Which of 10 films with (11-20) faces has an electron affinity of 2.61 eV, within 0.05 eV? Calculations in the unnamed plane-wave code with r2SCAN answer this, one candidate after another.

We already have the band gap of each candidate from earlier calculations. The values are as follows.

```
candidate	crystal structure	film	band gap (eV)
Ga2InAs2P(11-20)	P3m1	4.1 Å	2.0
La2MgMnO6(11-20)	R-3	11.0 Å	1.9
LiCuBrCl(11-20)	P3m1	5.8 Å	2.8
GaAlN2(11-20)	P3m1	7.9 Å	2.6
GaInSb2(11-20)	P3m1	4.5 Å	1.6
Ga2In3As3P2(11-20)	R3m	6.2 Å	0.7
Zn2Cd3Se2S3(11-20)	R3m	8.1 Å	2.1
Zn3Hg2SeS4(11-20)	R3m	4.0 Å	2.2
Ga2BiSb(11-20)	R3m	4.5 Å	1.0
LiCuS(11-20)	P6_3/mmc	7.8 Å	2.6
```

Within films with (11-20) faces, crystals with a larger band gap mostly show a smaller electron affinity. This comes from earlier results. It guides which candidate we try.

We start with La2MgMnO6(11-20). The calculation gives 4.13 eV. This is above the target. A larger band gap should help. LiCuBrCl(11-20) has a band gap of 2.8 eV, and its result is 2.63 eV. This value is close enough to 2.61 eV. The search is complete after two runs.